We search 10 crystals of space group P3m1 for an effective electron mass of 0.047 mₑ within 0.010 mₑ. The effective electron mass of each candidate is calculated separately with PBEsol in VASP 6.6.1.

We list the band gap of the candidates in the table below. The values are taken from earlier calculations.

```
candidate   band gap (eV)
Zn3HgTe4             0.38
Rb2KNb3O9            2.29
Cu2BrCl              0.50
Mg4Hg2SeS5           0.38
ScGa3In2N6           0.67
Mg5HgTeSe5           0.54
Mg4CdS5              2.12
Sn5PbC6              0.35
Mg3Pb3SeS5           0.47
Mg4SiSnO8            2.93
```

For crystals of space group P3m1, earlier results link the band gap to the effective electron mass. Those with a larger band gap mostly have a larger effective electron mass. The search makes use of this trend. Starting with Mg4SiSnO8, the result is 0.412 mₑ. This result is too high, so the next candidate should have a smaller band gap. It is Mg4CdS5, with a band gap of 2.12 eV, and gives 0.291 mₑ. A linear estimate gives a band gap of about 0.49 eV. Among the remaining candidates, Cu2BrCl comes closest at 0.50 eV. It gives 0.166 mₑ. The result is above the target. A smaller band gap is chosen next: Sn5PbC6, with 0.35 eV, which gives 0.046 mₑ. This value is within the tolerance. The search ends with this crystal, after four runs.